At which strain along [010] under uniaxial stress does the density of BN (Fmm2) reach 2.40 g/cm³, to within 0.01 g/cm³? Calculations with vdW-DF-cx in SIESTA are used to find out. Only the settings -2, -1, 0, +1 and +2 % are available for calculation.

At -2 %, the starting point, the result is 2.42 g/cm³. As things stand the result is too high. We know that stretching a crystal usually lowers its density, and this points towards 0 %. That setting gives 2.37 g/cm³.

Drawing a straight line through the last two results, we expect the target at about -1.2 %. The nearest setting we can use is -1 %. It gives 2.40 g/cm³. The value lies inside the tolerance, so the search finishes with three runs.